The question was which of 9 crystals that contain oxygen had a mean nearest-neighbour distance of 1.9845 Å, within 0.0100 Å. The mean nearest-neighbour distance was calculated for one candidate at a time with PBEsol+U in ABINIT.

Each candidate's mean atomic mass had been known before the search and is given here.

```
candidate                  mean atomic mass (u)
SnO2 (P4_2/nmc)                              50
TiSnO4 (Cmmm)                                38
BaZrO3 (cubic perovskite)                    55
BaSnO3 (cubic perovskite)                    61
SrTiO3 (I4/mcm)                              37
TiO2 (rutile)                                27
PbTiO3 (cubic perovskite)                    61
HfPbO3 (cubic perovskite)                    87
HfO2 (P4_2/nmc)                              70
```

For crystals that contain oxygen, earlier results indicated that the mean nearest-neighbour distance was mostly larger where the mean atomic mass was higher. This rule guided the search.

For the first candidate, BaZrO3, the result was 2.2664 Å. The value lay above the target, so TiO2, with a lower mean atomic mass (27 u), followed. It gave 1.9596 Å. The result was too low, so a crystal with a higher mean atomic mass was taken next: TiSnO4, whose mean atomic mass is 38 u. It gave 1.9890 Å. The crystal therefore met the requirement, and the search stopped here.